We determine the pressure at which the density of ZnCd2SnO4 (Amm2) reaches 7.457 g/cm³ to within 0.030 g/cm³, using PBE+D3(BJ) calculations performed with GPAW 26.7.0. The available runs are restricted to settings of 0, 2, 4, 6 and 8 GPa.

We begin at 6 GPa, which gives 7.585 g/cm³.

The current value is too high. As pressure raises the density, the appropriate next setting is 4 GPa, for which the calculation returned 7.451 g/cm³. The value thus meets the target of 7.457 g/cm³ within the stated tolerance, and the search ends here after two runs.